### Finding the share of Cd replaced by Zn that gives Cd4TeSeS2 (Pm) a chosen lattice parameter c

This section looks for the share of Cd replaced by Zn that gives Cd4TeSeS2 (Pm) a lattice parameter c of 7.40 Å, allowing a tolerance of 0.02 Å. The calculations were carried out with Stillinger-Weber in LAMMPS. It should be said that runs could only be carried out at 0, 37.5, 50, 75 and 100 %, and no intermediate settings were considered.

Starting at 37.5 % gives a value of 7.25 Å. Since this is too low and a single run gives no direction, a second run followed at 50 %, giving 7.18 Å. The last two runs, joined by a straight line, point to about 11 %. At 0 %, the closest setting to that, the value is 7.41 Å. As this falls within the tolerance, no further runs were needed.